**Finding the biaxial strain in its plane that gives SnSb2Te4 (single layer) a chosen ionisation energy**

For SnSb2Te4 (single layer), the task is to find the biaxial strain in its plane at which the ionisation energy equals 5.05 eV to within 0.01 eV. The runs below are PBE calculations done in GPAW 26.7.0. The runs can only be made at the following settings: -0.8, 0, +0.8 and +1.6 %.

At 0 %, the first run gives a value of 4.93 eV.

That is too low. To find out which way to move, a second run at −0.8 % is needed. It gives 4.84 eV.

The last two runs define a straight line, which crosses the target at about +1.07 %. At +0.8 %, the nearest available setting, the result is 5.01 eV.

That step was in the right direction, but short of the target. A run further on, at +1.6 %, gives 5.05 eV.

This meets the tolerance, and the search finishes.